A search over crystals that contain aluminium for a set mean nearest-neighbour distance

Exercise: which of 11 crystals that contain aluminium has a mean nearest-neighbour distance of 2.598 Å, within 0.020 Å? The mean nearest-neighbour distance is calculated with PET-OMat-S in UPET, one candidate at a time.

We start from the mean atomic mass, which is known for all candidates:

```
candidate           mean atomic mass (u)
TaAlSn2O6 (P4/mmm)                 54.13
AlTl3 (P-6m2)                     160.03
Al2Fe (I4/mmm)                     36.60
Al2Mo (P4/mmm)                     49.97
Al6Co2Ni3Cu (Cm)                   43.28
Ti2NbAlRu4 (R-3m)                  77.49
Mg3Al2N4 (C2/c)                    20.32
Li3Al2Pd3 (Pmm2)                   49.26
Mn4Al3 (I4/mmm)                    42.96
Al2CuRh (Heusler)                  55.10
Al2S3 (I4_1md)                     30.03
```

Earlier results for crystals that contain aluminium show that those with a higher mean atomic mass mostly have a larger mean nearest-neighbour distance. We use this to choose the next candidate.

For Mg3Al2N4, the first candidate, we get 1.985 Å.

We are too low. A crystal with a higher mean atomic mass should help. Ti2NbAlRu4 has 77.49 u and gives 2.630 Å.

Too high. We move to a lower mean atomic mass and choose Al2CuRh (55.10 u). This gives 2.595 Å.

This is the crystal sought. We found it after three runs.